## Ionisation energy of sheets that contain germanium: selection of a candidate

Which of 10 sheets that contain germanium has an ionisation energy of 6.125 eV, within 0.070 eV? Candidates are calculated one at a time with r2SCAN in VASP. Earlier calculations provide the band gap for all candidates, as listed below.

```
candidate  band gap (eV)
HfGeO3              3.25
Ge2Bi2Te5           1.04
GeSnPBr             1.26
GeCl2               2.97
GeSnS4              1.30
MgGeBr6             2.04
GeSn2S6             1.65
CdGeBr6             1.92
GeAs                1.83
GeSnSe4             0.51
```

The choice was guided by earlier results for sheets that contain germanium, in which a larger band gap mostly comes with a higher ionisation energy.

For the first candidate, CdGeBr6, the result is 7.314 eV. Because the result is too high, GeSnSe4 is calculated next, as its band gap of 0.51 eV is smaller. It gives 6.112 eV. With this result the search is complete: this crystal is the one required.